**Target effective hole mass among crystals of space group Pmmm**

The effective hole mass was to come to 1.25 mₑ, within 0.03 mₑ, for one of 8 crystals of space group Pmmm. The candidates were calculated singly with PBEsol in CP2K 2026.2. Relaxation of the structures had been done with r2SCAN, ahead of the calculations listed here.

Each candidate's band gap, known from previous calculations, is shown in the table below.

```
candidate,band gap (eV)
BaSrTiSnO6,2.50
Zr3GeO8,1.23
BaSrZrTiO6,2.20
Si3GeO8,3.83
Zr3SiO8,1.35
BaSrHfTiO6,2.29
Hf3GeO8,1.52
GeSn3O8,0.63
```

The choice was guided by earlier results for crystals of space group Pmmm, in which a larger band gap mostly went with a smaller effective hole mass.

The search began with Hf3GeO8, which gave 1.90 mₑ. Too high, so the search moved to a larger band gap, choosing Si3GeO8 at 3.83 eV. It gave 1.26 mₑ. This crystal met the target within the tolerance, so the search ended here.